Which of 11 crystals of three elements has a mean nearest-neighbour distance of 2.85 Å, within 0.04 Å? We calculate the mean nearest-neighbour distance one candidate at a time with MACE-MPA-0 in MACE. The table gives the known mean atomic mass of every candidate.

| candidate | mean atomic mass (u) |
|---|---|
| SrBi2O6 (P-31m) | 66.8 |
| ZnPb3S4 (R-3m) | 101.9 |
| CaMg4Ta (P-6m2) | 53.0 |
| ZrSnO4 (P-4m2) | 45.7 |
| Zn3PbSe4 (Pm-3m) | 89.9 |
| Ag2Au7Sn3 (P3m1) | 162.6 |
| HfTiN2 (P4/mmm) | 63.6 |
| Zn3HgS4 (P6_3mc) | 65.6 |
| Ga3InO6 (R32) | 42.0 |
| SrPd2As2 (I4/mmm) | 90.1 |
| Ge2CO6 (C222) | 28.1 |

Among crystals of three elements, a higher mean atomic mass has mostly gone with a larger mean nearest-neighbour distance in earlier results, and this guides the search.

We start with Ag2Au7Sn3, whose mean nearest-neighbour distance comes out as 2.90 Å.

The result exceeds the target. Next is ZnPb3S4, with a lower mean atomic mass of 101.9 u, which yields 2.86 Å.

This crystal is the one sought, and the search ends.